The aim is to find, among 10 crystals of space group P-6m2 that contain carbon, a crystal whose maximum zone-centre phonon frequency without LO shift is 636.09 cm⁻¹ to within 9.00 cm⁻¹. The maximum zone-centre phonon frequency without LO shift was computed with PBE in GPAW 26.7.0, one candidate at a time. Before the search, the mean atomic mass of each candidate was already available. It is listed below.

\begin{tabular}{lr}
\hline
candidate & mean atomic mass (u) \\
\hline
Ta2SeC & 113 \\
MgSc2C2 & 28 \\
TaNbPC & 79 \\
Ba2ScAsC & 81 \\
SiC & 20 \\
TaNbC2 & 74 \\
TiMoCS & 47 \\
TiNbAlC & 45 \\
NbVC2 & 42 \\
Ge3C & 57 \\
\hline
\end{tabular}

In earlier results for crystals of space group P-6m2 that contain carbon, the mean atomic mass and the maximum zone-centre phonon frequency without LO shift mostly move in opposite directions, so that a higher mean atomic mass goes with a lower maximum zone-centre phonon frequency without LO shift. We use this to pick candidates.

For the first candidate, Ta2SeC, the calculation yields a maximum zone-centre phonon frequency without LO shift of 535.14 cm⁻¹. This is too low, so the next candidate should have a lower mean atomic mass. We chose Ba2ScAsC, with a mean atomic mass of 81 u, which gives 259.60 cm⁻¹. The rule of thumb fails for Ba2ScAsC, whose result lies further from the target. The mean atomic mass alone does not determine the outcome, so we proceed with further candidates. Since the result is too low, we moved to a lower mean atomic mass and calculated SiC (20 u), obtaining 860.62 cm⁻¹. A straight line through the last two results puts the target at a mean atomic mass of about 43 u. Of the candidates left, NbVC2 comes nearest (42 u), and it gives 664.77 cm⁻¹. Fitting a straight line to the last two results gives a mean atomic mass of about 45 u for the target. The next candidate is TiNbAlC (45 u), the nearest one remaining, which gives 639.64 cm⁻¹. This crystal is the one we were looking for, and the search ends here.